We used SevenNet with SevenNet-0 to work out which biaxial strain in the (110) plane gave Na3BrCl2 (I4/mmm) a density of 2.370 g/cm³, allowing 0.005 g/cm³ either way. Only the settings 0, +1, +2 and +3 % are admissible for the calculations.

To begin with we ran at 0 %, and the result was 2.476 g/cm³. At this point the value was too high. We knew that stretching a crystal usually lowers its density, so we moved to +2 %, which gave 2.404 g/cm³. The linear estimate from the last two runs put the target at about +2.9 %, so we went to +3 %, the nearest available setting. That gave 2.369 g/cm³. That landed within the tolerance, which ended the search.